### Crystals of space group P4mm: crystal with a given maximum zone-centre phonon frequency without LO shift

Task: among 11 crystals of space group P4mm, find one with a maximum zone-centre phonon frequency without LO shift of 232.5 cm⁻¹ (tolerance 20.0 cm⁻¹). Method: SevenNet-l3i5, in SevenNet, one candidate per run. Values of mean nearest-neighbour distance from earlier calculations are as follows.

| candidate | mean nearest-neighbour distance (Å) |
|---|---|
| CsRbClF | 2.960 |
| Hf2V2SiGe | 2.619 |
| CrInFeCu | 2.550 |
| HfNi2PdGe2 | 2.467 |
| Al3NiPtIr | 2.573 |
| BaTaNO2 | 2.157 |
| CaTaNO2 | 2.053 |
| Mn3CoNiPt | 2.543 |
| FeCu2MoSb2 | 2.675 |
| SrTaNO2 | 2.119 |
| TaNb2PO10 | 1.796 |

Earlier results for crystals of space group P4mm show that those with a larger mean nearest-neighbour distance mostly have a lower maximum zone-centre phonon frequency without LO shift. This guides the choice among the candidates. First candidate: BaTaNO2, with a maximum zone-centre phonon frequency without LO shift of 663.9 cm⁻¹. The result exceeds the target. Next: FeCu2MoSb2, whose mean nearest-neighbour distance is larger (2.675 Å). Result: 224.1 cm⁻¹. The result matches the target 232.5 cm⁻¹, so this is the crystal looked for. The search stops after two runs.